## Screening crystals of space group P4/mmm for a target formation energy

The aim is to find which of 13 crystals of space group P4/mmm has a formation energy of -1.9733 eV/atom, within 0.1000 eV/atom. The formation energy is calculated with SevenNet-0 in SevenNet, one candidate at a time. Previous calculations supply the mean nearest-neighbour distance of all candidates, as shown in the table below.

<table>
<tr><th>candidate</th><th>mean nearest-neighbour distance (Å)</th></tr>
<tr><td>NbVZn6</td><td>2.72</td></tr>
<tr><td>LaTaPb2O6</td><td>2.26</td></tr>
<tr><td>TaNbC2</td><td>2.25</td></tr>
<tr><td>Ca2CrHgS4</td><td>2.46</td></tr>
<tr><td>Cd2SO</td><td>2.56</td></tr>
<tr><td>WSiGe</td><td>2.67</td></tr>
<tr><td>SrNb2PbO6</td><td>2.20</td></tr>
<tr><td>HfNbPb2O6</td><td>2.23</td></tr>
<tr><td>SrSnSO2</td><td>2.34</td></tr>
<tr><td>Ba2Sn3PbO9</td><td>2.25</td></tr>
<tr><td>Mg3ZrHf2O9</td><td>2.20</td></tr>
<tr><td>Ca2TaAlO6</td><td>2.06</td></tr>
<tr><td>MgCdS2</td><td>2.69</td></tr>
</table>

Earlier results for crystals of space group P4/mmm show that those with a larger mean nearest-neighbour distance mostly have a higher formation energy. This trend guides the choice of the next candidate.

Starting with Mg3ZrHf2O9, we obtain -2.5772 eV/atom.

The result lies below the target, so the next choice is SrSnSO2, with a larger mean nearest-neighbour distance of 2.34 Å. This gives -1.6275 eV/atom.

Joining the last two results with a straight line points to a mean nearest-neighbour distance of about 2.29 Å. Among those still untried, LaTaPb2O6 (2.26 Å) is nearest, and its result is -2.0335 eV/atom.

This crystal meets the requirement, and the search is complete after three runs.